Which of 10 crystals that contain gallium has a shear modulus of 80.67 GPa, within 2.00 GPa? To find out, we calculate the shear modulus of one candidate after another with SevenNet-l3i5 in SevenNet 0.13.0.

The following table lists the volume per atom of each candidate, taken from earlier calculations.

```
candidate     structure  volume per atom (Å³)
GaAlSb2          Pmn2_1                29.903
AlGa3Cu4O8        P-3m1                11.052
Sc2AlGaAs4         Amm2                26.570
Ga2CuAgTe2S2         C2                24.979
Al2GaInTe3Se       Immm                25.698
Sc4AlGa3O12          R3                10.840
MnAlGaFeF10          Cm                13.009
Al3Ga3Ni2Pt2         Pm                15.282
Al2GaInCu4O8       C2/m                11.459
Ga2In2Sb3P          R3m                30.526
```

Since earlier results for crystals that contain gallium show that a larger volume per atom mostly goes with a lower shear modulus, the volume per atom serves as a guide in this search.

Starting with GaAlSb2, we obtain a shear modulus of 17.01 GPa. That is below the target, so we choose AlGa3Cu4O8, whose volume per atom of 11.052 Å³ is smaller. It gives 58.89 GPa. This is too low, so a crystal with a smaller volume per atom is next: Sc4AlGa3O12, whose volume per atom is 10.840 Å³. It gives 79.64 GPa. This crystal is the one sought, and the search ends with three runs in total.